We seek the strain along [0001] under uniaxial stress for which the calculated uniaxial stress of Y2InN3 (P-3m1) equals -2.796 GPa within 0.500 GPa. All runs use PET-OMAD-S in UPET. Runs can be carried out at -2, -1, +1 and +2 %, and at no other setting.

Starting at +2 %, the calculation gives 5.190 GPa. The value so far is too high. Since more stretching needs more tensile stress, the next setting is +1 %, which gives 2.570 GPa. A straight line through the last two points puts the target near -1.0 %. We run at -1 %, the nearest available setting, and obtain -2.711 GPa. This meets the target of -2.796 GPa within the tolerance. The search is complete.